Wanted is the strain along [010] under uniaxial stress at which the mean nearest-neighbour distance of GaIn3Sb4 (Amm2) comes to 2.757 Å, give or take 0.001 Å. The answer comes from calculations with PBEsol in SIESTA. The available settings are limited to 0, +1.2, +2.4 and +3.6 %.

The first run is at 0 % and gives 2.751 Å. So far the value is too low. It is known that stretching a crystal usually moves its atoms apart. This points to +1.2 % as the next setting. The result is 2.757 Å. This is within the tolerance of the target. The search ends with two runs in total.